Which of 11 crystals of space group P6/mmm reaches a volume per atom of 23.324 Å³, to within 0.600 Å³? Candidates are calculated in turn with rev-vdW-DF2 in CP2K 2026.2.

Each candidate comes with a known mean atomic mass, listed here.

| candidate | mean atomic mass (u) |
|---|---|
| LaAg2 | 118 |
| Zr | 91 |
| VB2 | 24 |
| Ta | 181 |
| MgB2 | 15 |
| NbB2 | 38 |
| MoB2 | 39 |
| TaB2 | 68 |
| SrZn5 | 69 |
| LuB2 | 66 |
| ScB2 | 22 |

Earlier results show a trend among crystals of space group P6/mmm: the mean atomic mass and the volume per atom mostly rise together, so a higher mean atomic mass points to a larger volume per atom. The candidates are chosen accordingly.

Calculation starts with SrZn5, whose volume per atom comes out at 18.711 Å³. This is too low, so a crystal with a higher mean atomic mass is next: LaAg2, with 118 u. It gives 24.674 Å³. The last two results, taken along a straight line, suggest a mean atomic mass of roughly 107 u. Among the candidates left, Zr with 91 u is the closest match and gives 23.012 Å³. The target of 23.324 Å³ is met by Zr, at 23.012 Å³, after three runs.